**Exercise: choosing among crystals that contain tin by Debye temperature**

Exercise: which of 11 crystals that contain tin has a Debye temperature of 331.38 K, within 10.00 K? The Debye temperature is calculated with r2SCAN in the unnamed code, one candidate at a time.

For each candidate, the mean atomic mass is given:

\begin{tabular}{lr}
\hline
candidate & mean atomic mass (u) \\
\hline
FeSn (CsCl type) & 87 \\
Ge2SnN4 (I-42d) & 46 \\
SiGeSnO6 (P1) & 35 \\
GeSn (wurtzite) & 96 \\
SnSeS (Imma) & 77 \\
Ge3SnSe8 (C2) & 81 \\
Sn4TeSe2S5 (Cm) & 77 \\
SiSn (Imm2) & 73 \\
SiSn3O8 (P2/m) & 43 \\
KSnSb (P6\_3mc) & 93 \\
Si7Ge4Sn (Cm) & 50 \\
\hline
\end{tabular}

Earlier results for crystals that contain tin show mean atomic mass and Debye temperature mostly moving in opposite directions: a higher mean atomic mass, a lower Debye temperature. The next candidate is chosen accordingly.

1. We start with SnSeS: 258.25 K.
2. Since the value is too low, SiSn follows, its mean atomic mass being lower at 73 u. It yields 329.28 K.

This is the one looked for. It agrees with 331.38 K within the tolerance.